This section concerns the share of As replaced by P needed for the volume per atom of GaAlAs2 (Cm) to reach 21.4 Å³, within a tolerance of 0.1 Å³. I ran PBEsol calculations in the unnamed code at successive settings. Calculations can be carried out only at the following settings: 0, 33.3, 50, 83.3 and 100 %.

The first run, at 33.3 %, gave 21.9 Å³.

The result is too high, but one point cannot show the direction of change, so I added a run at 50 %. This gave 21.5 Å³.

The result agrees with the target within the tolerance, and the search was complete after two runs.